The aim is to locate the biaxial strain in the (10-10) plane for which CdCu2SnO4 (P-3m1) has a density of 5.863 g/cm³, accurate to 0.005 g/cm³, and MACE calculations at the MACE-MPA-0 level serve this purpose. Only the settings -0.5, 0, +0.5 and +1 % are accessible to the calculations, which restricts the comparison to these points.

The first run, at 0 %, gives 5.853 g/cm³.

The result so far was too low, and since stretching a crystal usually lowers its density, the next run used -0.5 %, which gave 5.879 g/cm³.

The target of 5.863 g/cm³ falls between the results for -0.5 % and 0 %, two neighbouring settings, and since neither is within the tolerance, the search concluded without a match. The closest result is that of 0 %, at 5.853 g/cm³, while a straight line between the two points meets the target at about -0.19 %.